Selecting from crystals that contain indium by minimum direct gap

Using VASP with r2SCAN, we go through 9 crystals that contain indium, one at a time, to find a minimum direct gap of 1.656 eV within 0.040 eV. We took structures that had already been relaxed with PBE+D3(BJ). We already have the mean atomic mass for all candidates, as listed below.

```
candidate        mean atomic mass (u)
LiInPBr (R3m)                   58.16
In2S3 (P-3m1)                   65.16
GaInTeSe (Cm)                   97.78
GaInS2 (P-3m1)                  62.17
GaInSe2 (R3m)                   85.62
InTe (P6_3/mmc)                121.21
GaInS2 (R3m)                    62.17
GaInTe2 (R3m)                  109.94
InSe (P-6m2)                    96.90
```

For crystals that contain indium, earlier results suggest a simple guide: a higher mean atomic mass usually comes with a smaller minimum direct gap. The first candidate is GaInS2 (P-3m1), with a minimum direct gap of 1.329 eV. The value falls short, so we look for a lower mean atomic mass. LiInPBr has 58.16 u and gives 1.663 eV. This crystal is the one we were looking for, and the search stops here.